### Finding the pressure that gives La2AlFeO6 (P4/mmm) the lattice parameter a we want

Suppose we want the lattice parameter a of La2AlFeO6 (P4/mmm) to be 3.7407 Å, give or take 0.0100 Å. What pressure is needed? Calculations with PBE, using VASP 6.6.1, will tell us. Runs are possible at 0, 5, 10 and 20 GPa, and at no other settings in between or beyond these.

A first run at 0 GPa returns 3.8178 Å. At the moment the value is too high. It helps to recall that pressure usually shortens the lattice parameters. Following this, we choose 5 GPa, and the result is 3.7873 Å.

Using a linear estimate based on the last two runs, the target should lie at about 12.6 GPa. We try 10 GPa, the nearest available setting, which gives 3.7600 Å. That step was in the right direction but fell short, so we continue to 20 GPa, which gives 3.7122 Å. The settings 10 GPa and 20 GPa are neighbours, and the target of 3.7407 Å lies between their results, but neither result is within the tolerance. The closest is 10 GPa, with 3.7600 Å. A straight line between the two results would reach the target at about 14.0 GPa.